## The substitution energy of tin-doped crystals and the search for a target value

The aim is to find which of 13 tin-doped crystals has a substitution energy of 0.89 eV, within 0.20 eV. The substitution energy is calculated for one candidate at a time, with r2SCAN+SOC in the unnamed plane-wave code. For each candidate, the change in volume per atom is available from earlier calculations. The table that follows gives these values.

```
candidate  crystal structure                      defect  change in volume (%)
V3Ge                   Pm-3n  Sn-doped, cell of 32 atoms                  1.64
InRh               CsCl type  Sn-doped, cell of 32 atoms                  0.13
CuPd               CsCl type  Sn-doped, cell of 32 atoms                  1.81
NbAlRu2              Heusler  Sn-doped, cell of 32 atoms                  1.10
SiC                      R3m  Sn-doped, cell of 40 atoms                  2.44
Ti2InN              P6_3/mmc  Sn-doped, cell of 32 atoms                 -0.14
TiS                NiAs type  Sn-doped, cell of 36 atoms                  3.76
NiSi                   P2_13  Sn-doped, cell of 32 atoms                  2.93
AlCo2Si2               P-3m1  Sn-doped, cell of 45 atoms                  1.52
Nb4Al3                P6/mmm  Sn-doped, cell of 28 atoms                  1.20
Ti3In               P6_3/mmc  Sn-doped, cell of 24 atoms                 -0.19
CdP2                  Pna2_1  Sn-doped, cell of 24 atoms                  3.15
Nb2GaC              P6_3/mmc  Sn-doped, cell of 32 atoms                  1.18
```

Earlier results for tin-doped crystals show that those with a larger change in volume per atom mostly have a higher substitution energy. This guides the choice of candidates.

1. Sn-doped Ti2InN is calculated first. The result is 0.13 eV.
2. Being below the target, this calls for a candidate with a larger change in volume per atom. Sn-doped InRh, at 0.13 %, gives 0.38 eV.
3. Line through the last two results: change in volume per atom ≈ 0.68 %. Nearest candidate left is Sn-doped NbAlRu2 at 1.10 %. It gives 1.75 eV.

The search closes here without a result. The rule that guided it, applied to the values obtained, calls for a change in volume per atom from 0.13 % to 1.10 %. No untried candidate lies in that range. Of the crystals computed, Sn-doped InRh came closest, with 0.38 eV.